We seek the share of Mg replaced by Cd at which MgZnO2 (R3m) has a mean nearest-neighbour distance of 1.9794 Å, to within 0.0020 Å. The mean nearest-neighbour distance is calculated with PBEsol using the unnamed plane-wave code. Consider only 0, 33.3, 66.7 and 100 %, since runs at any other setting are not possible here.

At 66.7 %, the calculation yields 1.9950 Å.

The result exceeds the target. With only one run the direction is unknown, so we calculate at 0 % as well and obtain 1.9686 Å.

A linear estimate based on the last two runs gives about 27 %. At 33.3 %, the nearest available setting, the result is 1.9793 Å.

This lies within the tolerance, and the search ends.